**Status of the search among crystals that contain oxygen for a wanted minimum direct gap**

The task is to find, among 16 crystals that contain oxygen, a crystal whose minimum direct gap is 3.0 eV to within 0.1 eV. Each candidate is calculated separately using SIESTA with WC.

Earlier calculations already provide the formation energy of each candidate. I list these values here.

```
candidate	formation energy (eV/atom)
NaLiSc2O4 (C2/m)	-3.09
SrTiO3 (cubic perovskite)	-3.43
Sr2HfSnO6 (I4/m)	-3.06
In2O3 (R-3c)	-1.61
NaZr2BiO6 (P4/mmm)	-2.63
Ba2ScTaO6 (Fm-3m)	-3.43
AlCuC2O6 (R-3)	-1.68
ScAlO3 (R-3c)	-3.38
SnO2 (rutile)	-1.70
MgSiO3 (R32)	-2.74
Ba2HfTiO6 (Amm2)	-3.50
Hf2TiSnO8 (I-42m)	-2.97
Ba2HfPbO6 (P4/mmm)	-2.70
NaLiBi2O6 (R3)	-1.23
AlInO3 (R-3)	-2.43
LuTaO4 (Cmmm)	-3.35
```

Earlier results for crystals that contain oxygen show that those with a higher formation energy mostly have a smaller minimum direct gap, and I used this to guide my choice.

The first candidate is AlInO3, with a minimum direct gap of 2.6 eV. Since the result is too low, I moved to NaZr2BiO6, whose formation energy is lower at −2.63 eV/atom. The result is 2.4 eV. For NaZr2BiO6 the value moved the wrong way, contrary to what the rule of thumb suggests. So the formation energy does not decide everything, and I carry on. Since the result is too low, I moved to Hf2TiSnO8, whose formation energy is lower at −2.97 eV/atom. The result is 1.9 eV. The result for Hf2TiSnO8 moved away from the target, against the rule of thumb, so the formation energy is not all that counts. I continue the search. Since the result is too low, I moved to Ba2HfTiO6, whose formation energy is lower at −3.50 eV/atom. The result is 3.0 eV. That result, 3.0 eV for Ba2HfTiO6, is close enough to 3.0 eV, and the search ends here after four runs.